At which biaxial strain in the (110) plane does the in-plane stress of NbAs (I4_1md) come to −4.68 GPa, within 0.80 GPa? Calculations with r2SCAN in VASP 6.6.1 answer this. Runs are available only at the following settings: -2, -1, +1 and +2 %.

Starting at +1 %, the calculation gives 3.77 GPa.

The value so far is too high. Since more stretching needs more tensile stress, the next setting to try is −1 %, and it gives −4.19 GPa. This result is close enough to the target of −4.68 GPa, and the search stops after two runs.